Using HSE06@PBE in GPAW, we looked for the biaxial strain in the (001) plane at which the minimum direct gap of Na2PtO3 (Fddd) equals 3.325 eV to within 0.006 eV. These calculations start from structures that had already been relaxed with PBE. Runs are only possible at the following settings: -3, -2, -1 and 0 %.

The search begins at 0 %, where the value is 3.153 eV.

Since the extreme setting we began with gave a value that was too low, the search could only proceed in one direction. Running −2 % next gave 3.309 eV.

The value changed the right way but fell short, so we push on to −3 %, which yields 3.325 eV.

With that, the result sits within the tolerance of the target, and the search closes after three runs.

Here is the full list of runs from this page, kept in the order we ran them.

| strain (%) | minimum direct gap (eV) |
|---|---|
| 0 | 3.153 |
| −2 | 3.309 |
| −3 | 3.325 |